We look for the pressure that brings the volume per atom of Al3BN4 (P3m1) to 9.02 Å³ (tolerance 0.01 Å³), calculating with LDA in ABINIT. Calculations can be done at 0, 2, 4 and 6 GPa and at no other setting.

At 0 GPa, the result is 9.10 Å³. The value so far is too high. Since pressure lowers the volume per atom, the next setting to try is 4 GPa. It gives 8.95 Å³.

The linear estimate from the last two runs is about 2.1 GPa. The closest available setting is 2 GPa, and it gives 9.02 Å³. This meets the target, and we stop.